At what biaxial strain in the (001) plane does the in-plane stress of ZnCd2S3 (I-4m2) come to 1.3 GPa, within 0.2 GPa? This is settled by calculations with PBE in GPAW 26.7.0. Calculations are available only at -3, -1.5, +1.5 and +3 %.

The initial run at -1.5 % yields -0.9 GPa. It is known that more stretching needs more tensile stress. As the current value is too low, the next run uses +3 % and gives 1.6 GPa.

Since the target falls between the results at -1.5 % and +3 %, the next run is at +1.5 %, which gives 0.8 GPa. Neither +1.5 % nor +3 %, adjacent among the available settings, gives a result within the tolerance, although the target of 1.3 GPa lies between them. The better of the two is +3 %, with 1.6 GPa. A straight line through both results meets the target at roughly +2.4 %.